Searching among crystals that contain sulfur for a given elastic constant C11

The question addressed here is which of 11 crystals that contain sulfur has an elastic constant C11 of 127.2 GPa, within 3.0 GPa. The elastic constant C11 is calculated with r2SCAN+rVV10 in the unnamed plane-wave code for one candidate at a time.

For each of the candidates, the formation energy is known from previous calculations, as summarised in the table that follows.

| candidate | formation energy (eV/atom) |
|---|---|
| In2S3 (R-3c) | -0.83 |
| Ge2SeS (R-3m) | -0.19 |
| ZrMoS4 (P-6m2) | -1.27 |
| Al4Se3S (P3m1) | -0.87 |
| Ga3InSe3S (P3m1) | -0.67 |
| GaIn3Se3S (P3m1) | -0.67 |
| In4Se3S (P3m1) | -0.67 |
| InGe2SbS5 (P3m1) | -0.41 |
| Hf2SeS3 (P3m1) | -1.80 |
| TiSiS4 (P-4m2) | -1.02 |
| ScInGe2S5 (P3m1) | -0.92 |

Among crystals that contain sulfur, a higher formation energy has mostly gone together with a lower elastic constant C11 in earlier results, which provides a guide for the search.

The search begins with Al4Se3S, whose elastic constant C11 comes out as 104.7 GPa.

The result is too low, so a candidate with a lower formation energy is needed, and TiSiS4, at -1.02 eV/atom, gives 129.2 GPa.

The search therefore ends with this crystal, which matches the target of 127.2 GPa after two runs.